Target: a minimum direct gap of 1.90 eV within 0.02 eV for Ga2In2GeO8 (C2/m). Variable: biaxial strain in the (001) plane. Calculations: revTPSS, VASP. Before these calculations, the structures had been relaxed with r2SCAN. Given: calculations can be carried out at -3, -2, -1 and 0 % and at no intermediate or further setting.

The first run is at 0 % and gives 1.70 eV. The starting setting was at one end of the range, and it fell short. Hence only settings on the opposite side are left, and -2 % is tried next, giving 1.89 eV. This is close enough to the target, and the search ends here after two runs.